## Matching a wanted effective electron mass within crystals of space group Cmcm

The aim is to find, among 10 crystals of space group Cmcm, a crystal with an effective electron mass of 0.409 mₑ, accepted within 0.010 mₑ. Each candidate is calculated separately with AM05, using SIESTA 5.4.2.

The table below lists the band gap of each candidate, taken from earlier calculations.

| candidate | band gap (eV) |
|---|---|
| AgPbI3 | 1.5 |
| SrTlI3 | 3.4 |
| TlPbI3 | 2.0 |
| NaCu2Br3 | 1.9 |
| NaAuO2 | 0.9 |
| NaAgS | 1.7 |
| CsCu2Br3 | 1.8 |
| InPbI3 | 1.8 |
| CsCu2I3 | 2.1 |
| SrLuCuS3 | 1.2 |

For crystals of space group Cmcm, earlier results indicate that the effective electron mass is mostly smaller where the band gap is larger. The search uses this to decide which candidate to try.

The first candidate is TlPbI3, with a calculated effective electron mass of 0.329 mₑ. To bring the value up, the next candidate should have a smaller band gap. The choice is NaAgS, at 1.7 eV, which gives 0.412 mₑ. This value matches 0.409 mₑ within the tolerance, so this crystal is the one that was looked for.